**Finding the thickness of a film with (111) faces at which YGa3 (Cu3Au type) reaches a given surface energy**

The task is to determine at which thickness of a film with (111) faces the surface energy of YGa3 (Cu3Au type) comes to 0.933 J/m² within 0.004 J/m². Each run is an r2SCAN calculation in GPAW. Runs are available only at 7.3, 9.7, 12.2 and 14.6 Å, and no intermediate settings may be used.

A first calculation at 12.2 Å yields 0.945 J/m². This is too high, and a single run does not tell us which way to go, so we make a second run at 14.6 Å. It gives 0.935 J/m². Since this is close enough to the target of 0.933 J/m², no further runs are needed.